# Dependence of the lattice parameter a of GaN (wurtzite) on share of Ga replaced by Sc

For GaN (wurtzite), the share of Ga replaced by Sc is adjusted until the calculated lattice parameter a lies within 0.020 Å of 3.648 Å. All runs use PBEsol in the unnamed code. The set of permitted settings is restricted to 0, 33.3, 66.7, 83.3 and 100 %.

The first run, at 66.7 %, gives 3.576 Å.

This is too low. A single run does not show the direction of change, so a second run is made at 100 %, giving 3.692 Å.

A straight line through the two most recent runs puts the target at roughly 87 %. The next run uses 83.3 %, the closest possible setting, and yields 3.640 Å.

The tolerance is met, and no further runs are needed. The search took three runs.

The following table lists each run described above, in the order performed.

```json
[
  {"share replaced (%)": 66.7, "a (Å)": 3.576},
  {"share replaced (%)": 100, "a (Å)": 3.692},
  {"share replaced (%)": 83.3, "a (Å)": 3.640}
]
```